Among 11 crystals that contain aluminium, we are looking for a maximum zone-centre phonon frequency without LO shift of 1102.8 cm⁻¹, within 30.0 cm⁻¹, calculating one candidate after another with PBEsol in Quantum ESPRESSO.

Earlier calculations already give the volume per atom of each candidate, listed below.

```
candidate   structure  volume per atom (Å³)
Al2BP3           P3m1                  17.4
AlP         rock salt                  16.0
AlGa2P3          P3m1                  20.2
LaAlSi         I4_1md                  22.2
Al4CuIr5       P4/mmm                  13.2
Al2GaAs2P       I-4m2                  22.0
KAlSiO4          P6_3                  14.4
LaAlPb         I4_1md                  27.2
Al2InSbAs2      I-4m2                  26.6
CsAlC2O6          R-3                  13.0
AlAgTe2         I-42d                  30.0
```

Among crystals that contain aluminium, a larger volume per atom has mostly gone with a lower maximum zone-centre phonon frequency without LO shift in earlier results, so that is our guide here.

The first candidate is CsAlC2O6, and it gives 1436.5 cm⁻¹. That is too high, so we moved to a crystal with a larger volume per atom: Al2BP3, at 17.4 Å³. It gives 704.7 cm⁻¹. A linear estimate from the last two results points to a volume per atom near 15.0 Å³. The nearest remaining candidate is KAlSiO4 (14.4 Å³), which gives 1101.0 cm⁻¹. This is the one we were looking for, found after three runs.